# A target minimum direct gap among crystals of space group Cm

I searched 13 crystals of space group Cm for a minimum direct gap of 2.6 eV, allowing 0.1 eV either way, calculating one candidate at a time with LDA in CP2K 2026.2.

Here are the candidates with their volume per atom, as found in earlier calculations:

```
candidate    volume per atom (Å³)
Mo4Se5S3                     18.7
Ga3AlAs4                     22.2
GaAlSb2                      28.1
Al3Ga2As2P3                  20.8
Sb6C5O5                      14.0
Ga3AlN4                      11.0
Ge5Te2Se2S                   22.8
Al3B3PN5                     11.6
Zn5CdO6                      12.1
Al2GaInSb4                   29.5
MgSnO2                       16.5
Al3GaS6                      18.1
ScAlGaN3                     11.7
```

In my earlier results for crystals of space group Cm, those with a larger volume per atom mostly have a smaller minimum direct gap. I used this to guide the choice, but only within crystals of space group Cm.

I calculated Ge5Te2Se2S first. The result was 0.3 eV. Since the result was too low, the next candidate needed a smaller volume per atom. I chose Ga3AlN4, with 11.0 Å³, and got 2.5 eV. This crystal is the one I was looking for, so the search ends here.